Thickness of a film with (11-20) faces as a handle on the mean nearest-neighbour distance of Co2PBr (P-6m2)

Let's find, for Co2PBr (P-6m2), the thickness of a film with (11-20) faces at which the mean nearest-neighbour distance is 2.227 Å, allowing 0.002 Å either way. The calculations are done with PBE in VASP. Before guessing, remember that the setting can only be 4.9, 6.5, 8.1 and 9.8 Å, because those are the runs we are able to do.

First we try 6.5 Å, which gives 2.217 Å.

Since the value is below the target and one run doesn't show the direction, we add a second run at 4.9 Å, which gives 2.191 Å.

The last step moved away from the target, so now we try 8.1 Å, on the opposite side. It gives 2.228 Å.

That is within the tolerance, so we stop.